To find out at which pressure the density of Rb2S (antifluorite) equals 3.58 g/cm³ within 0.03 g/cm³, a series of PET-MAD-S 1.6 runs was made in UPET. The available runs cover 0, 1.5, 3 and 6 GPa, and nothing in between or beyond.

The search begins at 1.5 GPa, with a result of 3.10 g/cm³. The value so far is too low. Since pressure raises the density, the next setting to try is 3 GPa, which gives 3.28 g/cm³. A linear estimate from the last two runs points to about 5.5 GPa. We use 6 GPa, the closest setting available, and get 3.57 g/cm³. That counts as a match for the target, and the search ends here after three runs.